**Setting the in-plane stress of B2AsN (P-4m2) by biaxial strain in the (001) plane**

The aim here is to find the biaxial strain in the (001) plane at which B2AsN (P-4m2) has an in-plane stress of −6.8 GPa, give or take 0.8 GPa. Each run uses PET-OMat-S in UPET. For this, the options are -2, -1, +1 and +2 %, with nothing outside that list.

We start at +2 %, which gives 8.7 GPa. +1 % comes next, because the value is too high and more stretching needs more tensile stress. This run gives 4.5 GPa. A linear estimate from the last two runs points to about −1.7 %. The closest setting we can use is −2 %, and it gives −6.9 GPa. Close enough to −6.8 GPa, so no further runs are needed.